### The band gap of SrHfTiPbO6 (Pmm2) as a function of strain along [100] under uniaxial stress

This brief looks for the strain along [100] under uniaxial stress at which SrHfTiPbO6 (Pmm2) has a band gap of 2.350 eV, to within 0.007 eV. The calculations use PBEsol and are run with Quantum ESPRESSO. For reference, the available settings are -3.6, -2.4, -1.2 and 0 %, and no others.

The first run, at 0 %, gives 2.424 eV.
A value above the target at the outermost setting leaves settings on one side only. The next, -1.2 %, yields 2.408 eV.
The value moved toward the target but did not reach it. Going further, to -3.6 %, gives 2.284 eV.
From the last two runs, a linear estimate gives roughly -2.3 %. The next run is at -2.4 %, the nearest available setting, with a result of 2.352 eV.
With this, the target of 2.350 eV is reached within the tolerance, and no further runs are needed.

Below, the runs described in this text are set out in the order they were done.

```
strain (%)  band gap (eV)
0                   2.424
-1.2                2.408
-3.6                2.284
-2.4                2.352
```